# Selecting from crystals of space group Cc by transverse speed of sound

The workflow calculates the transverse speed of sound of 12 crystals of space group Cc, one at a time. It stops when a result lies within 0.100 km/s of 2.184 km/s. The calculations use MACE-MPA-0 in MACE. The table below gives the known mean atomic mass of each candidate.

\begin{tabular}{lr}
\hline
candidate & mean atomic mass (u) \\
\hline
SiSnN2O & 38.16 \\
FeCoB2 & 34.10 \\
AlGaSe3 & 66.72 \\
Si2CSO & 23.25 \\
Si3Sn3N8 & 39.46 \\
MnAgAsS3 & 55.65 \\
Ca2MgS3 & 33.44 \\
Na4GeO3 & 26.57 \\
Li2HgSiTeSe3 & 75.88 \\
AlInO3 & 37.96 \\
SnSiO4 & 35.13 \\
ScAlInN3 & 38.13 \\
\hline
\end{tabular}

Earlier results for crystals of space group Cc show that those with a higher mean atomic mass mostly have a lower transverse speed of sound. This guides the choice of candidates.

The search starts with FeCoB2. The result is 4.533 km/s. Since the value is too high, the next crystal needs a higher mean atomic mass. Li2HgSiTeSe3 has a mean atomic mass of 75.88 u. Its calculated value is 1.580 km/s. Fitting a straight line to the last two results gives a mean atomic mass of about 67.33 u. Of the candidates left, AlGaSe3 is closest, with 66.72 u. It yields 2.196 km/s. The target of 2.184 km/s is met by AlGaSe3, with 2.196 km/s.